# Search for a target maximum zone-centre phonon frequency without LO shift among crystals that contain tin

Among 10 crystals that contain tin, a crystal with a maximum zone-centre phonon frequency without LO shift of 275 cm⁻¹, within 20 cm⁻¹, is sought. Candidates are calculated one after another with LDA, using CP2K.

The volume per atom of each candidate is known from earlier calculations and is listed below.

```
candidate   structure  volume per atom (Å³)
SnSeS            P3m1                23.025
SnBiSbTe4       I-4m2                33.202
Ge5Sn2C           R3m                21.384
GeSnSeS          P3m1                23.488
Sn2TeS         P4/mmm                27.073
Si2GeSn          Pmm2                23.061
CdSnTeSe       P4/mmm                26.080
GeSnO2         P4/nmm                14.904
Cu2ZnSnSe4      I-42m                22.149
TiSnN2           R-3m                11.796
```

Among crystals that contain tin, earlier results indicate that a larger volume per atom mostly goes with a lower maximum zone-centre phonon frequency without LO shift. The search uses this as a guide. Beginning with CdSnTeSe, the calculation yields a maximum zone-centre phonon frequency without LO shift of 119 cm⁻¹. To bring the result up, a candidate with a smaller volume per atom is needed. The next calculation is for Ge5Sn2C, with a volume per atom of 21.384 Å³, and gives 605 cm⁻¹. Joining the last two results by a straight line places the target near a volume per atom of 24.573 Å³. Among the candidates left, GeSnSeS (23.488 Å³) is the closest, and its calculation yields 269 cm⁻¹. The crystal thus meets the target of 275 cm⁻¹, and the search concludes.